This search aimed to find the biaxial strain in the (0001) plane that brings the volume per atom of WC (WC type) to 10.22 Å³, within 0.03 Å³. All runs used PBE in VASP. Runs were only possible at -3, -2, -1 and 0 %.

A first run was made at 0 % and gave 10.55 Å³. Because stretching a crystal usually gives it more volume and the last result was too high, the next setting followed directly: -1 %. Its run gave 10.38 Å³. The last two runs, joined by a straight line, pointed to about -1.9 %. The next run was at -2 %, the nearest available setting, and gave 10.21 Å³. It lay within the tolerance, and the search stopped there.